At which share of Sn replaced by Ge does SnO2 (I4_1/amd) have a lattice parameter c of 10.258 Å? Tolerance 0.050 Å. Runs use revTPSS in VASP. Settings are limited to 0, 25, 50, 75 and 100 %. Other values cannot be run.

Initial setting 50 %. Got 9.752 Å. Value too low so far. Direction unknown, so tried 0 %. Got 10.253 Å. That is within the tolerance. We stop here.